The task: find the strain along [100] under uniaxial stress at which HfGePb2N4 (Cm) has a mean nearest-neighbour distance of 2.0397 Å, give or take 0.0005 Å. Calculations with MACE-MPA-0, run in MACE 0.3.16, will answer it. For this question, the allowed settings are 0, +1, +2 and +3 %. A run at any other setting is not possible.

Our first try is at +1 %, and it gives 2.0324 Å. So far the value is too low. Since stretching a crystal usually moves its atoms apart, the next setting should lie on the side this points to, so we try +3 %. It gives 2.0394 Å. We are now within the tolerance, which ends the search after two runs.